Tuning the band gap of GaAl3N4 (I-42m) through the biaxial strain in the (100) plane

In this exercise we ask at which biaxial strain in the (100) plane the band gap of GaAl3N4 (I-42m) reaches 4.583 eV, within 0.010 eV. We answer the question with HSE06@PBE calculations in GPAW. The crystal structures used here had been relaxed beforehand with PBEsol. Keep in mind that runs are available only at -4.5, -3, -1.5 and 0 %, so the answer has to be one of these values.

At -3 %, where we start, the calculation gives 4.500 eV. The result falls short of the target. To find out which way to move, we need a second run, at -1.5 %, and this one gives 4.581 eV. The result is within the accepted tolerance, so we can stop.